## Selecting among crystals that contain calcium by longitudinal speed of sound

Which of 8 crystals that contain calcium has a longitudinal speed of sound of 5.7 km/s, within 0.1 km/s? The longitudinal speed of sound is calculated with MACE-MPA-0 in MACE, one candidate at a time.

For all candidates, the mean atomic mass is known in advance:

```
candidate         structure  mean atomic mass (u)
Ca2ZnCdO4                Cm                  40.2
Ca3Cu8                Im-3m                  57.1
Ca2GeO4                Pbam                  31.0
CaTiO3     cubic perovskite                  27.2
CaCeZr2O7              Imma                  43.1
CaGeO3     cubic perovskite                  32.1
Ca4ZnO5              I4/mmm                  30.6
Ca2ScNbO6              Pmm2                  31.4
```

For crystals that contain calcium, earlier results link mean atomic mass and longitudinal speed of sound: where the mean atomic mass is higher, the longitudinal speed of sound is mostly lower. This trend guides the choice.

1. Starting with CaGeO3, the longitudinal speed of sound comes out as 7.9 km/s.
2. Above the target: the next choice is CaCeZr2O7, with a higher mean atomic mass of 43.1 u, giving 6.9 km/s.
3. The linear estimate from the last two results places the target near a mean atomic mass of 56.3 u. The closest candidate left is Ca3Cu8 (57.1 u), which yields 4.3 km/s.

The search ends without a match. From the results so far and the rule that guided the search, the wanted crystal should have a mean atomic mass between 43.1 u and 57.1 u. None of the untried candidates falls in that range. The closest result is that of CaCeZr2O7, with 6.9 km/s.